### A search among crystals with the wurtzite structure for a chosen band gap

I sought, among 11 crystals with the wurtzite structure, a crystal with a band gap of 2.1 eV within 0.1 eV. The band gap was computed with r2SCAN in GPAW 26.7.0, one candidate at a time. Before these calculations, I relaxed the structures with a different method, PBEsol. The candidates and their known mean atomic masses are as follows.

```
candidate,mean atomic mass (u)
AlP,28.98
CdTe,120.00
SiSn,73.40
GaP,50.35
MgO,20.15
WP,107.41
InP,72.90
SnC,65.36
BP,20.89
AlAs,50.95
BN,12.41
```

For crystals with the wurtzite structure, previous results indicate that the band gap is mostly smaller when the mean atomic mass is higher. This tells me which candidate to take next.

The search starts with InP. Its band gap is 1.2 eV. The result is below the target. Moving to a lower mean atomic mass, I took AlAs, at 50.95 u, which gives 2.1 eV. That matches the target of 2.1 eV, and the search among the crystals is complete.